Density of IrMo (R-3m) as a function of biaxial strain in the (0001) plane

The aim is to find the biaxial strain in the (0001) plane at which the density of IrMo (R-3m) reaches 15.95 g/cm³, within 0.07 g/cm³. This is determined with r2SCAN calculations in the unnamed plane-wave code. Runs are available at 0, +1.5, +3 and +4.5 % and at no intermediate or further settings.

A first run at +3 % results in 15.48 g/cm³. So far the result is too low. From physics, stretching a crystal usually lowers its density. Accordingly, +1.5 % was run next, and it gave 15.82 g/cm³. Since the value moved toward the target but did not reach it, the next run is at 0 %, further in the same direction. It gives 16.16 g/cm³. Neither 0 % nor +1.5 % gives a result within the tolerance, although 15.95 g/cm³ lies between the two, and no setting lies between them. Of the two, +1.5 % is closer, with 15.82 g/cm³. A linear estimate puts the target at about +0.9 %.